The aim is to find the pressure at which the lattice parameter a of SeSI4 (Cmmm) equals 10.9551 Å to within 0.0200 Å. Calculations were performed with rev-vdW-DF2 in VASP 6.6.1. Calculations are available only at 0, 0.5, 1 and 2 GPa.

The first run, at 1 GPa, gives 10.6757 Å.

It is known that pressure usually shortens the lattice parameters. As the value so far is too low, the next run used 0 GPa and yielded 10.9602 Å.

This is within the tolerance, and the search ends after two runs.

Interpolation between the runs places exactly 10.9551 Å at about 0.018 GPa.